For Si7GeC6 (R3m), the aim is to find the pressure at which the volume per atom comes to 11.773 Å³, within 0.030 Å³, using rev-vdW-DF2 calculations in VASP 6.6.1. Within this work, runs are possible at 0, 1, 2 and 4 GPa and at no other settings.

The first run, at 1 GPa, gives 11.919 Å³. It is known that pressure lowers the volume per atom. With the present value too high, the next run therefore uses 2 GPa, which yields 11.836 Å³.

The last step went the right way but not far enough, so the next run is at 4 GPa, further on. It gives 11.683 Å³. The search ends without a match. Between 2 GPa and 4 GPa, which are neighbours among the available settings, the result passes the target of 11.773 Å³, yet both values stay outside the tolerance. Of the two, 2 GPa comes closest, at 11.836 Å³, and linear interpolation places the target near 2.8 GPa.